**Dependence of the band gap of KMgF3 (cubic perovskite) on biaxial strain in the plane normal to [001]**

Calculations with PBEsol, performed in the unnamed code, are used to determine the biaxial strain in the plane normal to [001] at which KMgF3 (cubic perovskite) attains a band gap of 7.28 eV, within 0.01 eV. No settings other than -3, -1.8, -1.2, -0.6 and 0 % are accessible to calculation.

Starting at 0 %, the calculation gives 7.12 eV. The value from the first run was too low, and that run already used an extreme setting. So the search can only go one way. −0.6 % comes next and gives 7.17 eV. The straight line through the two most recent points crosses the target at about −1.92 %. A run at −1.8 %, the nearest available setting, gives 7.28 eV. As this is within the tolerance of the target value, no further runs were made. The search required three runs.